Finding the biaxial strain in the (001) plane at which FeB (Pnma) reaches a given volume per atom

For FeB (Pnma), the volume per atom depends on the biaxial strain in the (001) plane. The aim is a volume per atom of 8.13 Å³, within 0.01 Å³. We calculate it with PBE in GPAW 26.7.0. The choice of setting is limited. A run can be made at -1, 0, +1 and +2 % only.

We begin at 0 %. The result is 8.03 Å³. The current value is too low. We recall that stretching a crystal usually gives it more volume. This points to +1 % as the next setting, and the calculation gives 8.13 Å³. This is within the tolerance. No further run is needed.